Finding the strain along [001] under uniaxial stress at which NiAuSn8 (C222) reaches a target mean nearest-neighbour distance

For NiAuSn8 (C222), we look for the strain along [001] under uniaxial stress that gives a mean nearest-neighbour distance of 2.7715 Å within 0.0010 Å. Each run is a calculation with PBE in the unnamed code. Calculations can be carried out only at the following settings: 0, +1.5, +3 and +4.5 %.

The first run, at 0 %, gives 2.7574 Å. The value obtained so far is too low. Since stretching a crystal usually moves its atoms apart, the next run uses +3 %, which gives 2.7713 Å. Since this is within the tolerance, the search is complete.